Find one of 15 crystals that contain aluminium whose band gap is 3.49 eV, within 0.10 eV. You compute the candidates one after another using LDA in VASP. The following table shows, for each candidate, the formation energy that earlier calculations report.

```
candidate         structure  formation energy (eV/atom)
Sc2AlInN4              P2/m                       -1.45
TiAl2Pt              P4/mmm                       -0.73
AlIrWMo                Pmmm                       -0.27
AlGaO3                   Cm                       -2.83
Al5InN6                  R3                       -1.45
Al2Cu                P4/mmm                       -0.05
Al2In2Sb3N              R3m                        0.05
MnAlBi2O6            P4/mmm                       -2.02
LaScAl2O6              Imm2                       -3.68
Al2SbAs                 R3m                       -0.26
Al10WMo                P312                       -0.21
ScAlIn2O6                Cm                       -2.69
YSc2AlGaIn3N8            Cm                       -1.00
AlAgGe         half-Heusler                        0.10
Al2InP3                P3m1                       -0.46
```

Past results for crystals that contain aluminium guide the search. In these crystals a higher formation energy mostly means a smaller band gap.

1. For MnAlBi2O6, the first candidate, you obtain 0.00 eV.
2. To raise the value, you take LaScAl2O6, with a lower formation energy (-3.68 eV/atom), and obtain 3.67 eV.
3. Since the value exceeds the target, AlGaO3 comes next, with a higher formation energy of -2.83 eV/atom. It gives 3.42 eV.

The value is close enough to 3.49 eV, so this crystal is the answer.